Matching a wanted band gap within crystals that contain niobium

Which of 14 crystals that contain niobium has a band gap of 3.7 eV, within 0.2 eV? The band gap is computed one candidate at a time with HSEsol in VASP 6.6.1. Relaxation was done separately, with r2SCAN.

For all candidates the mean atomic mass is known already:

| candidate | structure | mean atomic mass (u) |
|---|---|---|
| TaNbN2 | Pmm2 | 75 |
| ZrHfNbVO8 | I-4 | 45 |
| Nb2VWO8 | Cmm2 | 46 |
| Sr3Nb2O8 | R-3m | 44 |
| Sc2TaNbO8 | C222 | 41 |
| TaNbN2 | P-6m2 | 75 |
| TaNb3Sb2As2 | Pmm2 | 107 |
| NbS | I4_1md | 62 |
| CsNbO3 | cubic perovskite | 55 |
| Ba3Nb2O8 | R-3m | 56 |
| TaNb3As2P2 | Cm | 84 |
| ScNbSi2O8 | I-4m2 | 27 |
| YTaNbAlO8 | P2 | 43 |
| Lu2TiNbO7 | Cm | 55 |

For crystals that contain niobium, previous calculations show mean atomic mass and band gap mostly moving in opposite directions: a higher mean atomic mass, a smaller band gap. The choice follows from that.

1. Starting with ScNbSi2O8: 4.5 eV.
2. Too high. A higher mean atomic mass should help, so Sc2TaNbO8 (41 u) comes next and yields 3.7 eV.

So this one matches 3.7 eV, and the search ends here.